At which share of Ba replaced by Sr does the lattice parameter a of BaTe (rock salt) come to 6.88 Å, within a tolerance of 0.02 Å? Calculations with PET-OMAD-S, carried out in UPET, are used to answer this. Runs were possible at 0, 25, 50, 75 and 100 % only, and the discussion below is confined to these settings.

As a starting point, the calculation at 50 % gives 6.79 Å. As the value falls short of the target and the direction of change is not yet known, a second run is carried out at 0 %. It gives 6.94 Å.

Drawing a straight line through the two most recent results, the target would be met at approximately 20 %. The calculation is therefore made at 25 %, the nearest available setting, and gives 6.87 Å. The result agrees with the target of 6.88 Å to within the tolerance, so no further runs are required.